The aim is the shear strain between [1-100] and [0001] at which Mn3FeSi4 (R3) has a maximum atomic spin moment of 0.863 μB, within 0.005 μB. Runs with PBEsol in GPAW 26.7.0 are used to find it. Runs are available only at 0, +1.5, +3 and +4.5 %.

Starting at 0 % gives a value of 0.766 μB. An end-of-range setting was used first. Its value was too low, and only one direction was left open. The next run, at +3 %, gave 0.836 μB. By a straight line through the two latest values, the target lies at about +4.2 %. At +4.5 %, the nearest setting, the result is 0.864 μB. The value is close enough to the target, so no further run is needed. The search took three runs.